Which of 17 crystals of space group Imm2 has a mean nearest-neighbour distance of 2.71 Å, within 0.02 Å? The candidates were calculated one at a time with PET-OMAD-S in UPET to answer this. For every candidate, the table below gives the mean atomic mass, which was known beforehand.

```
candidate	mean atomic mass (u)
In4Cu4Se7S	81
GaIn2As2N	77
Ga5SbAs4	77
TaNb5P6	69
W4Si7Ge	84
AlGa2As3	65
Si3Ge5Pb2	86
AlIn2SbAs2	88
SiGeC14	17
Zn2HgSeS2	79
Al4GaIn2As7	67
W5Si9Ge	83
In5Sb3As2	109
Hf2Ti3SiCN3	58
Si4Ge4SnC	53
MgCdHgTe3	120
Ga2In3Sb3As2	100
```

Among crystals of space group Imm2, a higher mean atomic mass has mostly gone along with a larger mean nearest-neighbour distance in earlier results, which served as a guide in this search.

Starting with TaNb5P6, the calculation yields 2.52 Å. To raise the value, the search moves to a higher mean atomic mass and takes Si3Ge5Pb2 (86 u), which gives 2.46 Å. The result for Si3Ge5Pb2 moved away from the target, against the rule of thumb, so the mean atomic mass is evidently not all that counts. The search goes on. As the result falls short of the target, In5Sb3As2, with a higher mean atomic mass of 109 u, is calculated next and gives 2.70 Å. This is the crystal the search was looking for, so no further candidates were examined.